For Al2Ga2InN5 (Cm) I wanted the strain along [001] under uniaxial stress at which the band gap reaches 1.65 eV, within 0.01 eV. I searched for it with LDA calculations in CP2K 2026.2. I took the crystal structures as relaxed with PBEsol and did not relax them again. Runs can be done at 0, +0.8, +1.6 and +2.4 % and at no other setting.

My first run was at +0.8 %. It gave 1.61 eV. The value is too low, and one run alone does not show the direction. A second run at 0 % gave 1.65 eV. Since this lies within the tolerance, no further runs were needed. The search took two runs in total.